Question: which of 15 crystals that contain silicon has a band gap of 0.46 eV, within 0.10 eV? The band gap is calculated with LDA in Quantum ESPRESSO, one candidate at a time. The crystal structures were relaxed beforehand with a different method, PBEsol.

The mean atomic mass is known for all of them. It is listed below.

| candidate | mean atomic mass (u) |
|---|---|
| ZrSiGePbO8 (I-4) | 44 |
| Ni3PtSi4 (Pm) | 60 |
| SiGeO4 (Pmmm) | 27 |
| Mn3Si (Pm-3n) | 48 |
| Si4GePbN8 (Pm) | 36 |
| GaSi (I-4m2) | 49 |
| SiGe (C2/m) | 50 |
| CoPdSi2 (Pmmn) | 55 |
| Si2Sn (Imm2) | 58 |
| MoSi2 (I4/mmm) | 51 |
| SiGeO4 (P-42_1m) | 27 |
| PtIr2RuSi4 (Pm) | 99 |
| SiGe2 (P-3m1) | 58 |
| TiSiO4 (Pmmm) | 23 |
| ZrSiPbO6 (P2) | 47 |

Earlier data on crystals that contain silicon help here. Those with a higher mean atomic mass tend to have a smaller band gap. So the mean atomic mass points to the next candidate.

Si4GePbN8 is calculated first. It gives 1.49 eV.

The last result is too high. So a crystal with a higher mean atomic mass is next: MoSi2, with 51 u. It gives 0.00 eV.

By a linear estimate the target lies at a mean atomic mass near 46 u. Among those left, ZrSiPbO6 is closest (47 u). Its result: 2.12 eV.

Since the result is too high, the next candidate has a higher mean atomic mass. This is SiGe, with 50 u. Its result: 0.41 eV.

That is close enough to 0.46 eV. This crystal is the answer.